The mean nearest-neighbour distance of AlGa4As4P (R3m) as a function of biaxial strain in the (0001) plane

For AlGa4As4P (R3m), the mean nearest-neighbour distance depends on the biaxial strain in the (0001) plane. We look for the setting that gives 2.436 Å, within 0.002 Å, using PBEsol in VASP. Only a fixed set of settings can be run: -2, -1, 0, +1 and +2 %.

We start at 0 %. The result is 2.421 Å. Here the result is too low. Since stretching a crystal usually moves its atoms apart, we can tell where to look rather than guess. The next run uses +2 %, and it yields 2.436 Å. We are now within the tolerance, and the search is complete.